Thickness of a hydrogen-capped film with (111) faces needed to reach a target band gap for Si (diamond)

Sought here is the thickness of a hydrogen-capped film with (111) faces that gives Si (diamond) a band gap of 1.23 eV within 0.02 eV. The values come from r2SCAN in VASP 6.6.1. Geometries come from an earlier relaxation with PBE. Sampling is restricted to 9.5, 12.6, 15.8 and 18.9 Å, with nothing in between.

The search begins at 18.9 Å, with a result of 1.07 eV. A first run at the outermost setting fell short, giving a value that was too low. Settings on the opposite side are all that remain. At 12.6 Å, the result is 1.23 eV. The target of 1.23 eV is met within the tolerance, and the search is complete after two runs.